Matching the mean nearest-neighbour distance of MgF2 (rutile) to a target by changing the thickness of a film with (100) faces

This section finds the thickness of a film with (100) faces that gives MgF2 (rutile) a mean nearest-neighbour distance of 1.9577 Å. The tolerance is 0.0020 Å. PBE calculations in VASP are used. Runs are possible only at 4.7, 7, 9.4 and 11.7 Å.

A first calculation at 9.4 Å yields 1.9685 Å.

The result exceeds the target. With one point the direction is unknown, so we try 7 Å, which gives 1.9563 Å. The value 1.9563 Å at 7 Å meets the target of 1.9577 Å. This took two runs.